Using PBEsol in the unnamed plane-wave code, we calculate the minimum direct gap of 12 crystals of space group I4/mmm in sequence until one reaches 1.444 eV within 0.100 eV. Earlier calculations give the formation energy of each candidate:

| candidate | formation energy (eV/atom) |
|---|---|
| Li5BrCl4 | -1.8367 |
| Ca2GeO4 | -2.5625 |
| K2Na3Br5 | -1.7226 |
| Na2La2Si3O10 | -2.8158 |
| MgZn4O5 | -1.6414 |
| Ba3Zr2O7 | -3.2681 |
| LiCuO | -1.2018 |
| Pb5Te4Se | -0.3938 |
| K2Na2I2O | -1.3412 |
| Na2La2Ti3O10 | -3.0930 |
| YSc2AlN4 | -1.6565 |
| YSc2GaN4 | -1.4159 |

Prior data on crystals of space group I4/mmm link a higher formation energy with a smaller minimum direct gap in most cases. This relation directs the search. We start with Na2La2Si3O10, which gives 3.632 eV. Too high: the next candidate needs a higher formation energy. K2Na3Br5, at -1.7226 eV/atom, yields 3.993 eV. The result for K2Na3Br5 moved away from the target, against the rule of thumb, so formation energy does not account for everything. Since the value lies above the target, we choose Pb5Te4Se, a crystal with a higher formation energy (-0.3938 eV/atom). It returns 0.385 eV. This is too low, so a crystal with a lower formation energy follows: K2Na2I2O, with -1.3412 eV/atom. It gives 1.431 eV. After four runs, this crystal is identified as the one sought.